The aim is a uniaxial stress of -4.24 GPa for Sc2O3 (R-3c), within 0.40 GPa, by changing the strain along [0001] under uniaxial stress. Each setting was calculated with rigid-ion Morse, using LAMMPS. Since the calculations can only be done at -2, -1, +1 and +2 %, the question really comes down to which of these settings gets closest.

The first run, at +2 %, gives 4.43 GPa.

The current result is too high, and more stretching needs more tensile stress. Putting those two together, the next setting to try was -1 %. It gave -2.14 GPa.

If the value changed linearly, the target would be reached near -2.0 %. So the next run is at -2 %, the nearest setting available, giving -4.27 GPa.

So -2 % does it, with -4.27 GPa against a target of -4.24 GPa. In total the search needed three runs.